The target is a volume per atom of 12.290 Å³ for Y3Sc4GaN8 (Pmmm), with a tolerance of 0.010 Å³. The setting varied is strain along [100] under uniaxial stress, and each point is calculated with PBEsol in the unnamed plane-wave code. No settings other than -2, -1, 0, +1 and +2 % can be run.

We start at 0 % and obtain 12.220 Å³.
The search moves to +1 %, because the value is too low and stretching a crystal usually gives it more volume. The result there is 12.290 Å³.
That matches the target of 12.290 Å³ within the tolerance, and the search stops here.